### Matching a wanted band gap among crystals of space group I-4

Our goal is a crystal with a band gap of 8.171 eV, within 0.200 eV, among 15 crystals of space group I-4. With MS2 in GPAW, we calculate one candidate at a time until we find one. All calculations start from structures that were relaxed with r2SCAN in a previous step.

To guide the choice, the table below lists the mean atomic mass of each candidate, which is already known.

| candidate | mean atomic mass (u) |
|---|---|
| Na2HgI4 | 107.74 |
| AlGaAg2Te4 | 102.86 |
| AlPO4 | 20.33 |
| GaPO4 | 27.45 |
| AlInAg2Te4 | 108.49 |
| CuAgHgSnSe4 | 100.83 |
| Ag2HgI4 | 131.99 |
| BPO4 | 17.63 |
| VBO4 | 20.96 |
| NaIn2AgSe4 | 84.55 |
| AlGaAg2S4 | 55.09 |
| Al2CuAgTe4 | 91.97 |
| AlGaAg2Se4 | 78.54 |
| In2CuAgTe4 | 113.93 |
| Li2HgI4 | 103.15 |

For crystals of space group I-4, earlier results suggest that a higher mean atomic mass mostly goes with a smaller band gap. This trend helps us decide which candidate to try next.

Our first choice is GaPO4. Its band gap is 5.291 eV. Because the value is below the target, we look for a lower mean atomic mass and take BPO4 (17.63 u). Its result is 8.138 eV. This crystal is therefore the one we were looking for, and the search ends here.